Target: a volume per atom of 14.27 Å³ for TiNbSi4 (C2/m), within 0.02 Å³. Setting: biaxial strain in the (001) plane. Method: PBEsol in SIESTA. The available settings are limited to -0.75, 0, +0.75 and +1.5 %.

First up is 0 %, giving 14.40 Å³. The current value is too high. It is known that stretching a crystal usually gives it more volume, so -0.75 % is the sensible next setting. It gives 14.26 Å³. This result is within tolerance, and the search is done. An interpolation between the runs puts the exact value of 14.27 Å³ at about -0.696 %.